## Search among crystals that contain calcium for a target density

Which of 13 crystals that contain calcium has a density of 7.5 g/cm³, within 0.1 g/cm³? Candidates were calculated one at a time with PBEsol+U in SIESTA. The table below lists the known mean atomic mass of each candidate.

| candidate | mean atomic mass (u) |
|---|---|
| CaTi2SnO6 (P4/mmm) | 35.05 |
| CaHfTiPbO6 (I-4) | 56.96 |
| SrCaTi2O6 (Fm-3m) | 31.94 |
| CaTi2PbO6 (P4/mmm) | 43.90 |
| CaHfTiPbO6 (P-42c) | 56.96 |
| Ca2TiSnO6 (R3) | 34.27 |
| CaSnO3 (R-3) | 41.36 |
| CaCo2S4 (spinel) | 40.88 |
| BaCaZrTiO6 (F-43m) | 41.25 |
| BaCaTi2O6 (P4/mmm) | 36.91 |
| Ca2TiSnO6 (P4mm) | 34.27 |
| CaCu2O2 (I4_1/amd) | 39.83 |
| CaCo2Se4 (spinel) | 67.69 |

The candidates were ordered using earlier results for crystals that contain calcium: in those, a higher mean atomic mass mostly meant a higher density. The calculation for SrCaTi2O6, taken first, gave 4.5 g/cm³. Too low, so the search moved to a higher mean atomic mass, choosing CaHfTiPbO6 (I-4) at 56.96 u. It gave 7.5 g/cm³. That result was within the tolerance, and the search among the crystals ended with this one.